The aim is a mean nearest-neighbour distance of 2.004 Å for Mg2ZnCdO4 (Pm), within 0.001 Å, by changing the biaxial strain in the (001) plane. Each setting was calculated with SevenNet-l3i5, using SevenNet. Keep in mind that we can only run the calculations at -2, -1, 0, +1 and +2 %, so the answer has to be one of those settings.

At 0 %, the starting point, the result is 2.016 Å. The current result is too high, and stretching a crystal usually moves its atoms apart. Putting those two together, the next setting to try was -2 %. It gave 2.005 Å. That is within the tolerance, so the search stops here.